A search for band gap among crystals that contain fluorine

This search uses LDA in Elk to calculate the band gap of 11 crystals that contain fluorine, one at a time, until one comes to 7.2 eV within 0.3 eV. For the record, PBE was used to relax the crystal structures before these values were calculated.

The table below gives the known mean atomic mass of each candidate.

```json
[
  {"candidate": "CsPbF3", "structure": "cubic perovskite", "mean atomic mass (u)": 79},
  {"candidate": "InF3", "structure": "ReO3 type", "mean atomic mass (u)": 43},
  {"candidate": "PbF2", "structure": "fluorite", "mean atomic mass (u)": 82},
  {"candidate": "AlF3", "structure": "ReO3 type", "mean atomic mass (u)": 21},
  {"candidate": "Ba3CaF8", "structure": "Pm-3m", "mean atomic mass (u)": 50},
  {"candidate": "CsRbClF", "structure": "P4mm", "mean atomic mass (u)": 68},
  {"candidate": "BaSr3F8", "structure": "Pm-3m", "mean atomic mass (u)": 46},
  {"candidate": "ZnF2", "structure": "P4_2/mnm", "mean atomic mass (u)": 34},
  {"candidate": "YF3", "structure": "ReO3 type", "mean atomic mass (u)": 36},
  {"candidate": "CsAuF2", "structure": "R-3m", "mean atomic mass (u)": 92},
  {"candidate": "Ag2F", "structure": "CdI2 type", "mean atomic mass (u)": 78}
]
```

For crystals that contain fluorine, earlier data suggest the mean atomic mass and the band gap mostly move in opposite directions: a higher mean atomic mass usually means a smaller band gap. This steers the search. We start with CsRbClF. Its band gap comes out at 4.5 eV. The result is below the target. Moving to a lower mean atomic mass, we try InF3 (43 u), which gives 3.3 eV. The result for InF3 moved away from the target, against the rule of thumb, so mean atomic mass is not all that counts. The search goes on. Since the value falls short, we turn to AlF3, with a lower mean atomic mass of 21 u. The result is 7.1 eV. This crystal meets the target, so the search is done.